This part of the work searches over strain along [111] under uniaxial stress for CeB6 (Pm-3m) until its maximum zone-centre phonon frequency without LO shift matches 1298.22 cm⁻¹ to within 0.50 cm⁻¹, using PBE calculations in VASP 6.6.1. Runs are only possible at -0.5, 0, +0.5 and +1 %.

Starting from 0 %, we get 1301.90 cm⁻¹.
That is too high, and one run doesn't tell us which way to go, so we tried +1 % next. It gives 1293.64 cm⁻¹.
A straight line through the last two runs reaches the target at about +0.45 %. The nearest setting we can use is +0.5 %, which gives 1298.28 cm⁻¹.
We are now within the tolerance of the target, so no further runs are needed. In total the search took three runs.